The search concerns 9 crystals of space group Cm, of which one with a minimum direct gap of 2.1 eV (within 0.1 eV) is wanted. Each minimum direct gap is calculated separately with PBE in VASP 6.6.1. The table below lists the volume per atom of the candidates as known from earlier calculations.

| candidate | volume per atom (Å³) |
|---|---|
| LuScTa2O8 | 14.597 |
| Al2In3As5 | 26.959 |
| Mg2Zn2TeSe3 | 26.799 |
| Zn4TeSe3 | 25.026 |
| GeSnTe2 | 30.751 |
| LuY3O6 | 13.491 |
| ScB3N4 | 8.727 |
| Al2Ga2InAs2P3 | 22.951 |
| Ti4SN4O | 17.168 |

It is known from earlier results for crystals of space group Cm that the minimum direct gap is mostly smaller when the volume per atom is larger. The search is directed accordingly.

A minimum direct gap of 1.1 eV is obtained for the first candidate, Al2Ga2InAs2P3.

The result falls short of the target, and a candidate with a smaller volume per atom is therefore chosen, namely Ti4SN4O (17.168 Å³). It yields 2.0 eV.

The target value of 2.1 eV is reached with this crystal, after two runs in total.